Finding the biaxial strain in its plane that gives ScSbSe3 (single layer) a set maximum zone-centre phonon frequency without LO shift

We want the biaxial strain in its plane at which the maximum zone-centre phonon frequency without LO shift of ScSbSe3 (single layer) reaches 277.94 cm⁻¹, within 0.80 cm⁻¹. PET-OMAD-S calculations in UPET answer this. Our data set gives results at -0.8, 0, +0.8 and +1.6 % only.

At 0 % the calculation gives 272.06 cm⁻¹. The result lies too low. A single run cannot show the trend. We test +0.8 % and get 266.58 cm⁻¹.

Fit a straight line to the last two points. It predicts the target at about -0.86 %. At -0.8 %, the nearest setting, we obtain 277.40 cm⁻¹. This lies within the tolerance of the target, so the search ends.